It is asked at which shear strain between [110] and [001] the mean nearest-neighbour distance of Fe7W (Im-3m) reaches 2.4434 Å, within 0.0010 Å. The question is answered by calculations with PBEsol in VASP 6.6.1. The settings open to calculation are restricted to 0, +0.75, +1.5 and +2.25 %.

The starting point is 0 %, for which 2.4602 Å is found. A value that is too high was obtained in the first run, which used the end point of the range of settings. The remaining settings all lie on one side of it, and +0.75 % is taken next. It gives 2.4515 Å.

A linear estimate from the last two runs places the target at about +1.45 %. The run is therefore made at +1.5 %, the nearest available setting, and yields 2.4428 Å. The target is thus met at +1.5 %, with 2.4428 Å, after three runs.